**Finding the right share of F replaced by O for a target gap between filled and empty levels in InHF2 (P4/mmm)**

Using PBE in GPAW, I looked for the share of F replaced by O at which the gap between filled and empty levels of InHF2 (P4/mmm) equals 0.948 eV to within 0.050 eV. Only the following settings could be computed: 0, 6.25, 12.5 and 25 %.

I started at 12.5 % and got 0.062 eV. The result is too low, and I do not yet know which way to turn. At 25 %, I get 0.000 eV.

That step went the wrong way, so I tried 0 %, on the other side. It gives 0.949 eV. Since this is within the tolerance, there was no need for another run. An interpolation between the runs suggests that exactly 0.948 eV is reached near 0.01 %.

Here is the full record of those runs, in the order they were made.

| share replaced (%) | gap between filled and empty levels (eV) |
|---|---|
| 12.5 | 0.062 |
| 25 | 0.000 |
| 0 | 0.949 |